# Selecting from crystals of space group Pm that contain sulfur a crystal of given minimum direct gap

Among 8 crystals of space group Pm that contain sulfur, we seek one whose minimum direct gap is 1.814 eV within 0.020 eV, calculating candidates one by one with GLLB-SC in GPAW. Before these calculations, the structures were relaxed using r2SCAN+D3(BJ). Each candidate's mean atomic mass is known from the outset and appears in the table that follows.

```
candidate       mean atomic mass (u)
WMo3Se2S6                      68.50
Al2Ga6Te3Se3S2                 72.26
HfPtSe2S2                      99.27
W3MoTe2S6                      91.25
Mo4Se7S                        80.72
Mo4Te6SeS                     105.04
Hf2Se3S                       104.33
SnSeS                          76.58
```

In earlier results for crystals of space group Pm that contain sulfur, the mean atomic masses and minimum direct gaps have mostly moved in opposite directions, a higher mean atomic mass usually meaning a smaller minimum direct gap. The selection follows this pattern.

Starting with W3MoTe2S6, one obtains a minimum direct gap of 1.673 eV.

As the result falls short of the target, the next candidate should have a lower mean atomic mass. Mo4Se7S, with 80.72 u, yields 1.579 eV.

Against expectation, Mo4Se7S lies further from the target than before, which shows that the mean atomic mass alone does not decide the outcome. We proceed with the search. To raise the result, a candidate with a lower mean atomic mass is needed, and Al2Ga6Te3Se3S2 (72.26 u) is calculated next, giving 1.787 eV.

A linear estimate places the target at a mean atomic mass of about 71.16 u, and the remaining candidate nearest to it is WMo3Se2S6, whose mean atomic mass is 68.50 u. Its result is 1.802 eV.

As the value lies within the tolerance of the target, this crystal is the one sought, found after four runs.